Our target is a mean nearest-neighbour distance of 2.131 Å for VW2CN2 (Cm), with a tolerance of 0.004 Å. The quantity to vary is the biaxial strain in the (010) plane. Calculations are done with PET-MAD-S 1.6 in UPET 0.3.1. Runs are possible only at the settings -3, -1.5, 0, +1.5 and +3 %.

At -1.5 %, the calculation gives 2.112 Å.

We have a value that is too low. It is known that stretching a crystal usually moves its atoms apart. That points the search toward 0 %. With 0 % we obtain 2.133 Å.

That is close enough to 2.131 Å. No further run is needed.

A finer estimate by interpolation puts exactly 2.131 Å at about -0.14 %.